Strain along [100] under uniaxial stress and the volume per atom of GeSnSb2Te5 (Cm): locating a target value

The task is to find the strain along [100] under uniaxial stress at which GeSnSb2Te5 (Cm) has a volume per atom of 34.08 Å³. A deviation of 0.03 Å³ is allowed. Each run is a calculation with PBE, done in CP2K. Only the following settings can be computed: 0, +0.75, +1.5 and +2.25 %.

At +0.75 %, the first calculation gives 34.26 Å³. The value so far is too high. We know that stretching a crystal usually gives it more volume. So the next setting is 0 %, on the side this points to. It gives 34.09 Å³. This is within the tolerance, so the search ends.